**The electron affinity of films with (11-20) faces that contain phosphorus: finding a suitable crystal**

Among 10 films with (11-20) faces that contain phosphorus, we seek one whose electron affinity is 3.95 eV, to within 0.03 eV. Each candidate is calculated in turn with PBE, using CP2K. The structures on which these results rest had been relaxed with LDA beforehand.

Earlier calculations provide the band gap for every candidate. These values are collected below.

| candidate | crystal structure | film | band gap (eV) |
|---|---|---|---|
| Al2Ga3As2P3(11-20) | R3m | 3.9 Å | 1.9 |
| Ga5AsP2N2(11-20) | R3m | 3.6 Å | 2.2 |
| Al2AsP(11-20) | P3m1 | 9.8 Å | 1.7 |
| Ga3AsP2(11-20) | P3m1 | 5.8 Å | 0.3 |
| Al5SbAs3P(11-20) | R3m | 8.1 Å | 0.9 |
| Ga2AsP(11-20) | R3m | 3.9 Å | 1.7 |
| GaAlP2(11-20) | P3m1 | 7.6 Å | 1.8 |
| Ga3SbP2(11-20) | P3m1 | 7.9 Å | 0.9 |
| Ga2In2As3P(11-20) | R3m | 10.2 Å | 0.8 |
| Ga3SbAsP(11-20) | P3m1 | 4.0 Å | 1.5 |

Since earlier results for films with (11-20) faces that contain phosphorus show that a larger band gap mostly accompanies a smaller electron affinity, we let the band gap guide the choice. The search starts at Ga3AsP2(11-20), whose calculated electron affinity is 4.97 eV. Since the value is too high, the next candidate should have a larger band gap. We choose Al2AsP(11-20) (1.7 eV), which gives 3.99 eV. From a linear estimate based on the last two results, the target should lie at a band gap of about 1.8 eV. The nearest candidate left is GaAlP2(11-20) (1.8 eV), which gives 3.97 eV. The result matches the target of 3.95 eV within the tolerance, so this is the crystal we were looking for.